Using Quantum ESPRESSO with LDA, we calculate the formation energy of 9 crystals of space group C2/m, one at a time, until one reaches −1.1540 eV/atom within 0.0600 eV/atom.

We list the known mean atomic mass for each candidate here.

```json
[
  {"candidate": "Li2TaVN4", "mean atomic mass (u)": 37.7},
  {"candidate": "ScInBN3", "mean atomic mass (u)": 35.4},
  {"candidate": "Sc3GaIn2N6", "mean atomic mass (u)": 43.2},
  {"candidate": "TaNbV2S8", "mean atomic mass (u)": 52.7},
  {"candidate": "TaNbV2O8", "mean atomic mass (u)": 42.0},
  {"candidate": "Y6ScAlN8", "mean atomic mass (u)": 44.8},
  {"candidate": "WMoSi4", "mean atomic mass (u)": 65.4},
  {"candidate": "TaNbV2Se8", "mean atomic mass (u)": 84.0},
  {"candidate": "NbW2Mo3", "mean atomic mass (u)": 124.7}
]
```

Earlier results for crystals of space group C2/m show that those with a higher mean atomic mass mostly have a higher formation energy, which guides our choice among them. Starting with WMoSi4, we obtain a formation energy of −0.5130 eV/atom. The value is above the target. The next candidate should have a lower mean atomic mass. Sc3GaIn2N6 has 43.2 u, and it gives −1.1509 eV/atom. This crystal fits the search, and no further candidates need to be checked.